Searching crystals that contain selenium for a target volume per atom

The task is to pick out, from 11 crystals that contain selenium, one with a volume per atom of 14.331 Å³ within 0.800 Å³. The candidates are calculated singly with PBE in VASP 6.6.1. Here is the mean atomic mass of each candidate, which we already know:

```
candidate   structure  mean atomic mass (u)
Cs2Cd3SeN2     P6/mmm                  88.8
ZnCd4TeSe4        R3m                  95.9
WSeO6            Pmma                  44.9
Na3PSe3         P2_13                  48.1
Na3AsSe3        P2_13                  54.4
GaTlTeSe           C2                 120.2
CaLa4HgSe8        I-4                 102.0
TiGeSe4          Cmmm                  72.7
Ni2SeS          P-6m2                  57.1
Cd8Se3S5         P3m1                  81.0
MoTeSe6          Pmm2                  87.2
```

Previous calculations on crystals that contain selenium show a pattern: where the mean atomic mass is higher, the volume per atom is mostly larger as well. This steers our choice.

Our first calculation, for MoTeSe6, gives 35.540 Å³.

The value is too high, so we went for WSeO6, which has a lower mean atomic mass of 44.9 u. It gives 14.515 Å³.

So this is the crystal we were looking for, and the search ends after two runs.